To find the biaxial strain in the (100) plane that brings the mean nearest-neighbour distance of GeO2 (rutile) to 1.911 Å (within 0.001 Å), a series of AM05 calculations was run in SIESTA 5.4.2. Only the following settings can be checked: 0, +0.8, +1.6 and +2.4 %.

At 0 %, the starting point, the result is 1.903 Å. So far the value is too low, and stretching a crystal usually moves its atoms apart. On that basis +1.6 % is next. Outcome: 1.920 Å.

Drawing a straight line through the last two results puts the target near +0.75 %. At +0.8 %, the nearest setting available, the result is 1.911 Å. That is within tolerance of the target, so the search stops here.